Using PBE in VASP 6.6.1, we look for the biaxial strain in the (100) plane at which GaB2P3 (Cmc2_1) reaches a density of 3.463 g/cm³, allowing a deviation of 0.010 g/cm³. Runs exist for -1.2, 0, +1.2 and +2.4 % and for no other settings, so the question has to be answered on this grid.

The search begins at 0 %, where the value is 3.539 g/cm³. Our current result is too high. We know from physics that stretching a crystal usually lowers its density. This points to +1.2 % as the next setting, and the calculation gives 3.467 g/cm³. This agrees with the target within the tolerance, which concludes the search.